Searching crystals of three elements for a given volume per atom

Among 10 crystals of three elements, one with a volume per atom of 40.3 Å³ is sought, within 0.9 Å³. The volume per atom comes from PBE+D3(BJ) runs in VASP 6.6.1, one candidate after the other.

The table lists the known mean atomic mass for each candidate.

| candidate | structure | mean atomic mass (u) |
|---|---|---|
| AlGaAu | half-Heusler | 97.89 |
| Al2TeSe | P-6m2 | 65.13 |
| CdNiO4 | Amm2 | 39.18 |
| Ta2Se4S | Cm | 101.41 |
| Mo2Se3S | Cm | 76.81 |
| Sb2Br5Cl | Amm2 | 84.81 |
| In2SbBr | P-6m2 | 107.83 |
| ZnGeO3 | R3m | 37.20 |
| TiVTe4 | P2/m | 101.53 |
| BiSb5S6 | P3m1 | 84.18 |

Among crystals of three elements, a higher mean atomic mass has mostly gone with a larger volume per atom in earlier results. The choice follows this trend.

For AlGaAu, the first candidate, the volume per atom comes out as 18.3 Å³. That is too low, so the next candidate has a higher mean atomic mass: In2SbBr, at 107.83 u. It gives 40.8 Å³. A match. Search finished after two runs.